The biaxial strain in the (010) plane required for the density of TaNbO5 (Pmc2_1) to reach 4.721 g/cm³, within a tolerance of 0.020 g/cm³, is located by a series of PBEsol runs in VASP 6.6.1. Runs could be performed at -1.2, 0, +1.2 and +2.4 % only.

A value of 4.854 g/cm³ results from the initial calculation at 0 %. The value obtained so far was too high. Since stretching a crystal usually lowers its density, the search was moved to +2.4 %, where 4.622 g/cm³ was obtained. The target is estimated at roughly +1.4 % by a straight line through the last two points. The calculation is performed at the nearest available setting, +1.2 %, giving 4.732 g/cm³. The result falls within the tolerance, and the search was terminated at this point.